Problem: find the biaxial strain in its plane at which the film height of CdH2O2 (single layer) reaches 4.06 Å within 0.01 Å. The film height is calculated with PBEsol in VASP. Runs can be performed at -2, -1, 0, +1 and +2 %, and at no other setting.

The first run, at -1 %, gives 4.16 Å. The value is above the target. To find which way the setting must move, a second run is made at 0 %, which gives 4.13 Å. The linear estimate based on the last two runs is +2.3 %. At +2 %, the nearest setting available, the result is 4.06 Å. With this result the target of 4.06 Å is reached within the tolerance, and the search stops.